We look for the strain along [1-100] under uniaxial stress at which WMoC (P3m1) has a volume per atom of 12.54 Å³. A deviation of up to 0.01 Å³ is accepted. The calculations use PET-OMat-S in UPET. Calculations are available only at -4.5, -3, -1.5 and 0 %.

A first calculation at 0 % yields 12.63 Å³. The last value was too high. It is known that stretching a crystal usually gives it more volume. We therefore try -1.5 %. With this setting the result is 12.54 Å³. This value is close enough to 12.54 Å³. The search ends after two runs.